This section looks for the biaxial strain in the (001) plane that brings the density of InPtRuSb (Cm) to 10.90 g/cm³ within 0.03 g/cm³. Each run is a PBE calculation in VASP 6.6.1. The settings we are able to run are -1.2, 0, +1.2 and +2.4 %, and no others.

The first run, at 0 %, gives 11.22 g/cm³.

It helps to remember that stretching a crystal usually lowers its density. Our value is too high, so +2.4 % is the next setting on the right side, and it gives 10.88 g/cm³. This is within the tolerance of the target, so the search stops here.